## Search for a given effective electron mass among crystals that contain nitrogen

Among 16 crystals that contain nitrogen, the one sought has an effective electron mass of 0.454 mₑ, allowing 0.010 mₑ. Its effective electron mass is obtained candidate by candidate with PBE in VASP 6.6.1.

From earlier calculations, the band gap of every candidate is already known:

| candidate | band gap (eV) |
|---|---|
| Mg4Si3SnN8 (P3m1) | 0.751 |
| Li6Br3N (I4/m) | 2.247 |
| Al3Ga2InN6 (Pm) | 1.805 |
| LiZnN (half-Heusler) | 0.532 |
| Al2GaIn3N6 (P31m) | 0.695 |
| Sc6Ga2InN9 (P-31m) | 0.926 |
| ScAl2Ga2N5 (C2/m) | 2.094 |
| Sc2Ga3InN6 (P3m1) | 0.659 |
| ZrHfSi2Ge2N8 (Pm) | 2.015 |
| Al3BP2N2 (Pm) | 0.610 |
| AlGa4InN6 (Cm) | 1.529 |
| HfSi2N4 (Cc) | 1.887 |
| YAlGa4N6 (Cm) | 1.995 |
| NaLiSi4N6 (Cm) | 4.461 |
| YScIn2N4 (Cm) | 1.054 |
| YAl2InN4 (Cmmm) | 0.768 |

The choice is guided by earlier results for crystals that contain nitrogen: those with a larger band gap mostly have a larger effective electron mass.

A first calculation, for YAlGa4N6, yields 0.217 mₑ. Since the result falls short of the target, NaLiSi4N6 follows, its band gap being larger at 4.461 eV. The result is 0.448 mₑ. That value meets the target of 0.454 mₑ, so this crystal is the one looked for.